Determination of the number of layers at which WSe2 (P6_3/mmc) attains a prescribed band gap

The number of layers at which the band gap of WSe2 (P6_3/mmc) attains 1.658 eV, to within 0.030 eV, is to be determined. For this purpose, calculations are carried out with PBE+D3(BJ) using VASP. The settings open to calculation are restricted to 1, 2, 3 and 4 layers.

The first run, at 3 layers, gives 1.079 eV. The value obtained is too low. To establish which way to go, a further run is carried out at 2 layers, which yields 1.265 eV. The last step went in the right direction but not far enough, so the next run is made at 1 layer. It gives 1.640 eV. The tolerance is thereby met, and no further runs are needed.